The question is which pressure brings the mean nearest-neighbour distance of SiGe2C (R3m) to 2.0494 Å, within 0.0020 Å. It is answered with PBE in VASP. Values are available at 0, 3, 6, 9 and 12 GPa. Other settings have no entries.

At 0 GPa, the first run gives 2.1225 Å. The value so far is too high. Since pressure usually brings the atoms closer together, the next run uses 6 GPa. It gives 2.0454 Å. Since the target lies between the runs at 0 GPa and 6 GPa, we try 3 GPa. The result is 2.0562 Å. The search ends without a match. The target, 2.0494 Å, falls between the results for 3 GPa and 6 GPa. These are neighbouring settings, but neither is close enough. 6 GPa comes closest, at 2.0454 Å. Linear interpolation puts the target near 4.9 GPa.

Below is the full list of runs, in the order they were made.

```json
[
  {"pressure (GPa)": 0, "mean nearest-neighbour distance (Å)": 2.1225},
  {"pressure (GPa)": 6, "mean nearest-neighbour distance (Å)": 2.0454},
  {"pressure (GPa)": 3, "mean nearest-neighbour distance (Å)": 2.0562}
]
```